Screening films that contain scandium by ionisation energy

Among 12 films that contain scandium, we look for one with an ionisation energy of 5.1 eV ± 0.2 eV. Candidates are calculated one by one with PBEsol in Quantum ESPRESSO.

The band gap of every candidate is known from earlier calculations and listed below.

| candidate | crystal structure | film | band gap (eV) |
|---|---|---|---|
| ScNbO4(001) | P2/c | 5.1 Å | 2.85 |
| Sc2InN3(001) | Immm | 14.4 Å | 0.31 |
| YScInN3(100) | C2/m | 9.8 Å | 0.83 |
| CaScTlN2(11-20) | R3m | 6.8 Å | 1.37 |
| ScPO4(110) | I4_1/amd | 9.3 Å | 4.28 |
| ScCoTe(110) | half-Heusler | 4.2 Å | 0.22 |
| ScInO3(100) | C2/m | 17.2 Å | 2.11 |
| Y2ScInN4(11-20) | R3m | 6.7 Å | 1.12 |
| NaScO2(11-20) | R-3m | 6.3 Å | 3.14 |
| YScAl2N4(11-20) | R-3m | 6.2 Å | 1.41 |
| Sc2SeSO(11-20) | P6_3mc | 7.1 Å | 1.69 |
| ScAsO4(110) | I4_1/amd | 9.5 Å | 3.25 |

In earlier results on films that contain scandium, the ionisation energy was mostly higher for those with a larger band gap. This trend guides the choice. For YScAl2N4(11-20), the first candidate, the calculated ionisation energy is 3.6 eV. Since the value falls short of the target, we pick ScNbO4(001), with a larger band gap of 2.85 eV. Its result is 6.9 eV. A linear estimate from the last two results places the target near a band gap of 2.06 eV. The closest candidate left is ScInO3(100), at 2.11 eV, which yields 6.2 eV. The value is too high. Moving to a smaller band gap, we take Sc2SeSO(11-20), whose band gap is 1.69 eV, and obtain 5.1 eV. That matches the target of 5.1 eV, and the search among the crystals stops here.